Using VASP with PBEsol, several runs were made to find the share of P replaced by N at which TaNbP2 (C2) has a lattice parameter c of 7.38 Å, allowing a difference of 0.05 Å. No settings other than 0, 33.3, 66.7, 83.3 and 100 % can be used in the calculations.

The first run, at 100 %, gives 6.46 Å. Since the first result was too low and it came from the setting at the very end of the range, the search had to move in the only direction left. This led to 83.3 %, which gave 6.68 Å.

Following a straight line through the last two points, the target should be reached at about 30 %. At 33.3 %, the closest setting available, the result is 7.10 Å. This moved in the right direction, but not by enough. A run further on, at 0 %, gives 7.41 Å. With 7.41 Å at 0 %, the target is met, and the search ends after four runs.